Among 8 crystals of space group I-4, we look for one with a band gap of 1.197 eV, within 0.100 eV. The band gap is calculated with r2SCAN+D3(BJ) using VASP, for one candidate after another. The crystal structures were relaxed beforehand with PBE, a different method from the one used for these values. The following table lists the candidates together with their mean atomic mass, which is already known.

| candidate | mean atomic mass (u) |
|---|---|
| Al4GaP5 | 33.3 |
| ZnAg2SiSe4 | 78.1 |
| Al4GaAs5 | 55.2 |
| ZnGa2Te4 | 102.2 |
| SnSiO4 | 35.1 |
| Al4GaSb5 | 78.6 |
| SiO2 | 20.0 |
| SnO2 | 50.2 |

Since earlier results for crystals of space group I-4 show that a higher mean atomic mass mostly goes with a smaller band gap, we can use the mean atomic mass to guide the choice. The first candidate is Al4GaAs5, with a band gap of 1.849 eV. Too high. ZnAg2SiSe4, with a higher mean atomic mass of 78.1 u, comes next. It yields 1.221 eV. That is close enough to 1.197 eV, and the search ends with this crystal.